### Adjusting pressure to reach a target volume per atom for Ir (fcc)

At which pressure does the volume per atom of Ir (fcc) come to 13.08 Å³ within 0.09 Å³? This was determined from a series of PBE calculations performed with the unnamed plane-wave code. Runs are available at -2, -1, 0, 1.8, 4.2, 9, 45 and 60 GPa and at no other settings.

Starting at 0 GPa, we obtain 14.50 Å³. The value obtained so far is too high. Since pressure lowers the volume per atom, the next run was made at 9 GPa, which gives 14.15 Å³. From the last two runs, a linear estimate puts the target at approximately 36.5 GPa. At 45 GPa, the closest available setting, the value is 13.11 Å³. As this falls within the tolerance, the search stops, having taken three runs in total.